## A crystal with a set minimum direct gap, sought among crystals of three elements

Sought: which of 11 crystals of three elements has a minimum direct gap of 8.23 eV, within 0.20 eV. The minimum direct gap is calculated with HSEsol in the unnamed code, one candidate at a time. Relaxation of the structures was done earlier, with r2SCAN, a different method. For guidance, the already known mean atomic mass of every candidate is tabulated below.

| candidate | mean atomic mass (u) |
|---|---|
| Sc4AlN5 (Immm) | 28 |
| Sc2InN3 (P-3m1) | 41 |
| Ca3Ta2O8 (R-3m) | 47 |
| GaIn2N3 (I-4m2) | 57 |
| Zn3TeS2 (P3m1) | 65 |
| Y3Sc4N7 (R3m) | 39 |
| H4NF (P6_3mc) | 6 |
| ScCN (C2/m) | 24 |
| Zr4HfO10 (R-3m) | 47 |
| HfGe2N4 (R3m) | 54 |
| SrAgAs (P6_3/mmc) | 90 |

Earlier results for crystals of three elements show that those with a higher mean atomic mass mostly have a smaller minimum direct gap. This was used to guide the choice.

For GaIn2N3, taken first, the minimum direct gap is 0.97 eV. Below target, so the next candidate has a lower mean atomic mass: H4NF at 6 u, giving 8.21 eV. The crystal sought has been found.